From 10 films with (111) faces, a crystal with a net spin moment per atom of 1.087 μB, within 0.080 μB, was sought. Each candidate was calculated individually with revPBE in SIESTA 5.4.2. Before the properties were calculated, each structure had been relaxed at the PBEsol level.

The density of states near the Fermi level of each candidate, known from earlier calculations, is listed below.

| candidate | crystal structure | film | DOS within 0.2 eV of the Fermi level (states/eV per atom) |
|---|---|---|---|
| Co(111) | fcc | 4.0 Å | 0.74 |
| Fe2Ni3Pd3(111) | – | 8 Å, Pd at the surface | 0.72 |
| K2MoCl6(111) | Fm-3m | 16.8 Å | 0.61 |
| Fe2Co3Ni3(111) | – | 8 Å, Co at the surface | 0.93 |
| Mn6Fe9Pt5(111) | – | 11 Å, Mn at the surface | 1.08 |
| FeNi3(111) | – | 8 Å, Ni at the surface | 0.78 |
| Fe3Ni(111) | Cu3Au type | 4.1 Å | 1.03 |
| Fe9Pt5Ru6(111) | – | 11 Å, Ru at the surface | 1.32 |
| Fe3Pt(111) | Cu3Au type | 4.2 Å | 1.14 |
| VNi2Si3(111) | – | 12 Å, V at the surface | 0.58 |

Candidates were selected using the trend found earlier for films with (111) faces: a higher density of states near the Fermi level mostly came with a larger net spin moment per atom.

The first candidate was FeNi3(111), for which the net spin moment per atom came out as 1.216 μB.

The next candidate, Co(111), was chosen for its lower density of states near the Fermi level of 0.74 states/eV per atom, because the previous value was too high. It gave 1.679 μB.

Contrary to the expected trend, Co(111) gave a value further from the target, which showed that the density of states near the Fermi level was not the sole factor. The search was continued. Since the value exceeded the target, the next candidate had a lower density of states near the Fermi level. This was VNi2Si3(111) (0.58 states/eV per atom), which gave 0.249 μB.

A linear estimate from the two most recent results put the target near a density of states near the Fermi level of 0.67 states/eV per atom. The closest remaining candidate was Fe2Ni3Pd3(111), with 0.72 states/eV per atom, which yielded 1.101 μB.

This matched the target of 1.087 μB within the tolerance, so this crystal was the one being looked for.